**Locating a given density of states near the Fermi level among crystals of space group P-4m2**

This entry documents a search among 8 crystals of space group P-4m2 for a density of states near the Fermi level of 0.082 states/eV per atom (tolerance 0.020 states/eV per atom), evaluating candidates individually with revPBE in FLEUR. Prior to these calculations, all structures had been relaxed using PBEsol.

The mean atomic mass of each candidate is already known and is listed below.

```json
[
  {"candidate": "GeSn2C", "mean atomic mass (u)": 81},
  {"candidate": "HfAlTlAs2", "mean atomic mass (u)": 112},
  {"candidate": "TaSiGe2", "mean atomic mass (u)": 89},
  {"candidate": "ZrSiGe2", "mean atomic mass (u)": 66},
  {"candidate": "ZrSnSe4", "mean atomic mass (u)": 88},
  {"candidate": "SiGe2C", "mean atomic mass (u)": 46},
  {"candidate": "SiGe2Pb", "mean atomic mass (u)": 95},
  {"candidate": "HfAlTlBi2", "mean atomic mass (u)": 166}
]
```

The choice of candidate is guided by earlier results for crystals of space group P-4m2: where the mean atomic mass is higher, the density of states near the Fermi level is mostly higher as well.

Calculated first, GeSn2C has a density of states near the Fermi level of 0.165 states/eV per atom. As the result exceeds the target, the next candidate should have a lower mean atomic mass. ZrSiGe2, with 66 u, yields 0.574 states/eV per atom. The result for ZrSiGe2 does not follow the rule of thumb and lies further from the target. The mean atomic mass alone is thus an incomplete guide. To bring the result down, a crystal with a lower mean atomic mass is chosen, namely SiGe2C at 46 u, and it yields 0.062 states/eV per atom. This value lies within the tolerance, which identifies the crystal sought. The search stops after three runs.